The search covers 11 crystals of two elements. Goal: a volume per atom of 20.74 Å³, within 0.30 Å³. Each candidate is run separately with LDA+SOC in the unnamed plane-wave code.

Already at hand is the mean atomic mass of every candidate:

| candidate | mean atomic mass (u) |
|---|---|
| ScN (rock salt) | 29.48 |
| Zn3Al (Cu3Au type) | 55.78 |
| In2Pt (antifluorite) | 141.57 |
| ScTe (rock salt) | 86.28 |
| AlPd3 (I4/mcm) | 86.56 |
| RuSi2 (fluorite) | 52.41 |
| WS2 (P6_3/mmc) | 82.65 |
| NiSi2 (fluorite) | 38.29 |
| SnC (zinc blende) | 65.36 |
| MoS2 (R3m) | 53.36 |
| TaPd (R-3m) | 143.69 |

The choice rests on earlier results for crystals of two elements. There, the volume per atom is mostly larger where the mean atomic mass is higher.

RuSi2 comes first, with a volume per atom of 14.62 Å³. To bring the value up, the next candidate has a higher mean atomic mass: In2Pt (141.57 u). It returns 20.92 Å³. This is the crystal that was looked for.